The question is at which biaxial strain in the (001) plane the bulk modulus of GaAlN2 (P4/mmm) reaches 247.26 GPa, to within 3.00 GPa. Calculations with Quantum ESPRESSO at the PBEsol level are used to answer it. Calculations are, however, available only at -2.4, -1.2, 0, +1.2 and +2.4 %, so the answer must be drawn from these settings alone.

We begin at −1.2 %, which gives 263.03 GPa. The result lies above the target, but one run cannot indicate the direction to move. A second run at +1.2 % gives 234.10 GPa. On a linear estimate, the target should be met at approximately +0.1 %. The closest setting on offer is 0 %, and there the result is 249.32 GPa. The target of 247.26 GPa is thereby met to within the tolerance, and the search stops here.